I searched 10 crystals that contain cadmium for a band gap of 1.50 eV, allowing 0.07 eV. The calculations were made with HSE06@PBE in GPAW 26.7.0, one candidate after another. The calculations used crystal structures that had previously been relaxed with PBE. Each candidate's mean atomic mass, known in advance, is given below:

| candidate | mean atomic mass (u) |
|---|---|
| MgCd4Te5 (Imm2) | 111 |
| Zn2CdO3 (C2) | 49 |
| In2CdS4 (spinel) | 67 |
| CaZn6CdS8 (P-42m) | 50 |
| ZnCd4Se5 (Imm2) | 91 |
| MgCd4Se5 (R3m) | 87 |
| Cs2CdPbBr2Cl4 (P4/mmm) | 89 |
| CdPb2Se3 (P-3m1) | 127 |
| Cd3Se2S (I-4m2) | 88 |
| Cd4TeSe2S (Amm2) | 96 |

Earlier results for crystals that contain cadmium show that those with a higher mean atomic mass mostly have a smaller band gap. I used this to guide the choice of candidates. The first calculation, for CaZn6CdS8, gave 2.90 eV. The result being too high, the next candidate was Cd4TeSe2S, which has a higher mean atomic mass (96 u). It gave 0.86 eV. A linear estimate from the last two results gives a mean atomic mass of about 82 u. The closest remaining candidate is MgCd4Se5, with 87 u, which gave 1.50 eV. The search can stop here, as this crystal matches the target value, 1.50 eV.